Target: a bulk modulus of 27.33 GPa, within 0.80 GPa. Candidates: 11 crystals of space group R-3m. Each is calculated in turn with r2SCAN+D3(BJ) in VASP 6.6.1.

Earlier calculations give the volume per atom of each candidate:

| candidate | volume per atom (Å³) |
|---|---|
| Sb2Se3 | 27.0 |
| Bi2Se2S | 28.0 |
| La2GeCl2 | 30.6 |
| InS | 26.5 |
| La2GeBr2 | 33.5 |
| BaTl2O2 | 22.4 |
| As | 21.6 |
| La2GeI2 | 37.6 |
| Bi2Te2S | 31.8 |
| CdSnAs2 | 22.4 |
| SnS2 | 23.0 |

For crystals of space group R-3m, earlier results indicate that the bulk modulus is mostly lower where the volume per atom is larger. The search uses this to decide which candidate to try. Run 1 is SnS2. Its bulk modulus comes out as 35.82 GPa. The result is above the target. InS has a larger volume per atom (26.5 Å³) and is tried next. It gives 31.21 GPa. Linear estimate: a volume per atom of about 29.4 Å³. Nearest remaining candidate: La2GeCl2, with 30.6 Å³. Result: 27.24 GPa. This crystal meets the target. Done.